The aim of this series of runs is to find the strain along [1-100] under uniaxial stress at which the density of Mo4Te7Se (P3m1) reaches 7.749 g/cm³, within 0.004 g/cm³. Each run is an LDA calculation in CP2K 2026.2. The settings available for runs are -1, -0.5, 0, +0.5 and +1 %, and each run uses exactly one of them.

The first run, at 0 %, gives 7.787 g/cm³. The value so far was too high, and since stretching a crystal usually lowers its density, the search moved to +1 %, which gave 7.747 g/cm³. With this the search was complete, since the result is within the tolerance.